Hf2SiSnO8 (I-4m2): mean nearest-neighbour distance against biaxial strain in the (001) plane

Aim: find the biaxial strain in the (001) plane at which Hf2SiSnO8 (I-4m2) has a mean nearest-neighbour distance of 1.8535 Å (tolerance 0.0020 Å). Method: PET-OMAD-S, run in UPET 0.3.1. Only -3, -1.5, 0, +1.5 and +3 % can be run, and nothing else is available.

Starting at -1.5 % gives 1.8283 Å. As the value is too low and stretching a crystal usually moves its atoms apart, the search moves to 0 %. This gives 1.8377 Å. A straight line through the last two runs reaches the target at about +2.5 %. Nearest available setting is +3 %, which gives 1.8523 Å. Inside the tolerance, so search finished. Total: three runs.